**Searching crystals of space group Pmmm for a target Fermi velocity**

We ask which of 11 crystals of space group Pmmm has a Fermi velocity of 3.041 ×10⁵ m/s, within 0.080 ×10⁵ m/s. We compute the Fermi velocity for one candidate at a time with PBEsol in GPAW 26.7.0. Earlier calculations give the volume per atom of each candidate, as listed below.

```
candidate,volume per atom (Å³)
ZrVSi2,15.09
ZrTaSi2,16.43
TiCoCu2,11.96
TaCoRhRu,13.49
FePd3,14.03
ZrNbSi2,16.43
CoCu3,11.18
ScZrGa2,18.11
TiCoRuMo,13.51
FeNiPt2,13.18
NbCoNiRu,12.64
```

The choice of candidates follows a trend in earlier results for crystals of space group Pmmm. There, a larger volume per atom mostly comes with a higher Fermi velocity.

We compute FePd3 first and obtain 3.724 ×10⁵ m/s.

This exceeds the target. The next candidate has a smaller volume per atom. We choose NbCoNiRu, with 12.64 Å³, which yields 3.019 ×10⁵ m/s.

This crystal is therefore the one sought, and the search ends.